**Sc4InN5 (Immm): setting the density by changing the strain along [001] under uniaxial stress**

At which strain along [001] under uniaxial stress does the density of Sc4InN5 (Immm) reach 5.435 g/cm³, within 0.007 g/cm³? Calculations with LDA in CP2K answer this. Only the values -1.2, 0, +1.2 and +2.4 % can be sampled in the calculations.

At 0 %, the first run gives 5.412 g/cm³.

The value so far is too low. We know that stretching a crystal usually lowers its density. The next run therefore used -1.2 %. It gave 5.449 g/cm³. None of the available settings fits. The target of 5.435 g/cm³ lies between the results of the neighbouring settings -1.2 % and 0 %. Neither is close enough. The best is -1.2 %, which gives 5.449 g/cm³. By a straight line, the target would be reached at about -0.7 %.